The task is to find a crystal with a surface energy of 0.43 J/m² among 16 films that contain niobium. A result within 0.06 J/m² counts. We run CHGNet 0.3.0 in the chgnet package, one candidate at a time. Each candidate's mean nearest-neighbour distance is known from earlier calculations. The table lists them.

| candidate | crystal structure | film | mean nearest-neighbour distance (Å) |
|---|---|---|---|
| NbAlO4(010) | Cmmm | 9.7 Å | 1.92 |
| TiNbO4(010) | Cmmm | 3.4 Å | 1.97 |
| NbMnP(010) | Pnma | 5.4 Å | 2.32 |
| NbCrN(100) | P4/nmm | 6.0 Å | 2.04 |
| NbO2(100) | C2/m | 12.4 Å | 1.94 |
| NbN(10-10) | NiAs type | 12.8 Å | 2.18 |
| LiNbS2(11-20) | P6_3/mmc | 5.0 Å | 2.43 |
| NbW2Mo(010) | Cmm2 | 6.7 Å | 2.73 |
| TaNbO5(100) | Pmn2_1 | 5.8 Å | 1.88 |
| NbPS(001) | Immm | 6.0 Å | 2.49 |
| NbCrP(001) | Pnma | 3.7 Å | 2.43 |
| NbGe2(0001) | P6_222 | 4.5 Å | 2.66 |
| Nb2AsP(010) | Imm2 | 6.8 Å | 2.55 |
| NbO(110) | Pm-3m | 9.9 Å | 2.03 |
| HfNbO4(001) | I4_1/a | 5.2 Å | 1.96 |
| NbWCN(010) | Cm | 4.4 Å | 2.08 |

In earlier results for films that contain niobium, mean nearest-neighbour distance and surface energy mostly rise together. So we pick candidates by their mean nearest-neighbour distance.

1. Our first calculation is for LiNbS2(11-20). It gives 0.81 J/m².
2. Above the target, so the next candidate should have a smaller mean nearest-neighbour distance. NbN(10-10), at 2.18 Å, gives 0.75 J/m².
3. Since the value exceeds the target, the next candidate should have a smaller mean nearest-neighbour distance. This is NbO(110), at 2.03 Å, which yields 1.45 J/m².
4. The value for NbO(110) went the wrong way. A rule of thumb is only a tendency. Clearly the mean nearest-neighbour distance is not the whole story. We keep searching. Since the value exceeds the target, the next candidate should have a smaller mean nearest-neighbour distance. This is NbAlO4(010), at 1.92 Å, which yields 0.40 J/m².

This crystal meets the target, 0.43 J/m², and we stop after four runs.